Calculations with PET-OMat-S in UPET were made, one candidate at a time, to find which of 14 crystals of space group P4mm had a transverse speed of sound of 2.99 km/s within 0.08 km/s.

The candidates, with their volume per atom from earlier calculations, were as follows.

```
candidate      volume per atom (Å³)
ZrInAuPd                      19.80
Fe2Co3Pd3                     12.89
Ti2Ta2NiRu5                   14.79
Cd2Fe3Co3C2                   11.44
TaAlCoRu                      14.08
Ti5Al10Mo                     15.84
Ca2Hg2SbAs                    31.51
Na2Zn2SeC                     18.30
TiAlCoCu                      13.14
MnFeCo2Ni2Pt2                 12.49
Pt2SiGe                       15.76
TiVMnCo                       12.49
TiCoAg2                       15.79
NbReW2                        16.37
```

The candidates were ordered using earlier results for crystals of space group P4mm: in those, a larger volume per atom mostly meant a lower transverse speed of sound.

1. The search began with MnFeCo2Ni2Pt2, which gave 2.66 km/s.
2. Being too low, the result pointed to a smaller volume per atom. Cd2Fe3Co3C2 (11.44 Å³) was calculated next and gave 3.05 km/s.

This was the crystal that was sought, and the search stopped after two runs.